The aim is to find the strain along [1-100] under uniaxial stress that brings the density of In4TeSe2S (P3m1) to 5.46 g/cm³, within 0.01 g/cm³. This is done by a sequence of calculations with PBE+D3(BJ) in VASP 6.6.1. The settings open to calculation are restricted to -3.6, -2.4, -1.2 and 0 %.

At 0 %, the first run yields 5.40 g/cm³. The value obtained so far is too low. Since stretching a crystal usually lowers its density, the next run is made at -2.4 %, which gives 5.46 g/cm³. With this result the target of 5.46 g/cm³ is reached within the tolerance, and the search is ended.